# Finding the pressure at which CO2 (P4_2/mnm) reaches a target lattice parameter c

We determine at what pressure the lattice parameter c of CO2 (P4_2/mnm) comes to 4.61 Å within a tolerance of 0.01 Å. The calculations are carried out with HSE06+D3 in VASP. Within the present set of calculations, the setting can take only the values 0, 0.5, 1, 1.5 and 2 GPa, and values in between are not accessible.

We begin at 0 GPa, where the calculation yields 4.82 Å.
As the current result is too high and pressure usually shortens the lattice parameters, the search continues on the side this indicates, with 0.5 GPa. That run gives 4.75 Å.
A straight line through the last two runs reaches the target at about 1.50 GPa. The nearest available setting is 1.5 GPa, and there the calculation gives 4.65 Å.
Drawing a straight line through the two most recent results, we estimate that the target is reached near 1.90 GPa. We therefore run at 2 GPa, the closest available setting, and obtain 4.61 Å.
Since this falls inside the tolerance, the search ends, after four runs in total.